Finding the biaxial strain in the (001) plane at which Ba2IrO4 (I4/mmm) reaches a chosen volume per atom

The aim here is to find the biaxial strain in the (001) plane at which the volume per atom of Ba2IrO4 (I4/mmm) reaches 15.32 Å³, within 0.03 Å³. This is done with calculations using PBEsol in Quantum ESPRESSO 7.5. Calculations can only be carried out at the following settings: -1, 0, +1 and +2 %.

The value at 0 %, the first setting tried, is 15.10 Å³. At this stage the value is too low. Since stretching a crystal usually gives it more volume, the search moved to +1 %, and the calculation there gave 15.32 Å³. With this value inside the tolerance, the search is finished.